**Screening crystals of space group Pmmn by minimum direct gap**

The task is to find, among 12 crystals of space group Pmmn, one whose minimum direct gap is 1.460 eV within 0.090 eV. The minimum direct gap comes from r2SCAN calculations in GPAW, run for one candidate at a time. The table below gives the known mean atomic mass of each candidate.

```
candidate  mean atomic mass (u)
Rb3AuGe4                   93.0
V2O5                       26.0
ScInN2                     46.9
MgPbS2                     73.9
Ta2O5                      63.1
MgZnO2                     30.4
Cs3AgGe4                   99.6
ZrHfO4                     55.6
ZnSnO2                     54.0
Cd2SeS                     84.0
Mg2SeS                     39.9
Nb2O5                      38.0
```

In earlier results for crystals of space group Pmmn, the mean atomic mass and the minimum direct gap mostly move in opposite directions. A higher mean atomic mass therefore points to a smaller minimum direct gap, and that guides the choice.

I started with ZrHfO4 and got a minimum direct gap of 4.801 eV. The last result lies above the target. Going to a higher mean atomic mass, the choice is Cs3AgGe4 with 99.6 u, giving 1.480 eV. That result is within the tolerance of the target, so this is the crystal the search was after.